In this example we search among 13 strontium-doped crystals. The goal is a change in volume per atom of 0.8 %, within 0.2 %. We run PET-OMAD-S calculations in UPET 0.3.1, one candidate after another.

We already know the distance to the site's neighbours for every candidate from earlier calculations. Here they are.

<table>
<tr><th>candidate</th><th>crystal structure</th><th>defect</th><th>mean distance to neighbours (Å)</th></tr>
<tr><td>Y3Sc2InN6</td><td>P2/m</td><td>Sr-doped, cell of 24 atoms</td><td>2.5195</td></tr>
<tr><td>YB2C2</td><td>P4/mbm</td><td>Sr-doped, cell of 40 atoms</td><td>2.7471</td></tr>
<tr><td>RbIn2Au4</td><td>I4/mcm</td><td>Sr-doped, cell of 28 atoms</td><td>3.3169</td></tr>
<tr><td>CaZn2Sb2</td><td>P-3m1</td><td>Sr-doped, cell of 30 atoms</td><td>3.2433</td></tr>
<tr><td>K2NbSbO6</td><td>Pmm2</td><td>Sr-doped, cell of 40 atoms</td><td>2.7603</td></tr>
<tr><td>BaTiO3</td><td>R3m</td><td>Sr-doped, cell of 35 atoms</td><td>2.7886</td></tr>
<tr><td>YSb</td><td>rock salt</td><td>Sr-doped, cell of 32 atoms</td><td>3.1522</td></tr>
<tr><td>NaGe3P3</td><td>Pmc2_1</td><td>Sr-doped, cell of 28 atoms</td><td>3.0886</td></tr>
<tr><td>BaB6</td><td>Pm-3m</td><td>Sr-doped, cell of 56 atoms</td><td>3.1105</td></tr>
<tr><td>ZrTi2Pb3O9</td><td>Pm</td><td>Sr-doped, cell of 30 atoms</td><td>2.6683</td></tr>
<tr><td>MgO</td><td>rock salt</td><td>Sr-doped, cell of 54 atoms</td><td>2.2973</td></tr>
<tr><td>CaPd2Ge2</td><td>I4/mmm</td><td>Sr-doped, cell of 25 atoms</td><td>3.3070</td></tr>
<tr><td>BaPtSi3</td><td>I4mm</td><td>Sr-doped, cell of 25 atoms</td><td>3.3158</td></tr>
</table>

For strontium-doped crystals, a larger distance to the site's neighbours mostly goes with a smaller change in volume per atom. Earlier results show this. It helps us pick the next candidate.

Let us begin with Sr-doped YB2C2. Its change in volume per atom is 1.7 %.

The value lies above the target. The next candidate should have a larger distance to the site's neighbours. Sr-doped BaTiO3 has 2.7886 Å, and it gives -1.2 %.

The target is higher than this. We move to a crystal with a smaller distance to the site's neighbours. That is Sr-doped K2NbSbO6, at 2.7603 Å. The result is 0.9 %.

So this crystal matches the target of 0.8 %. We can stop the search now.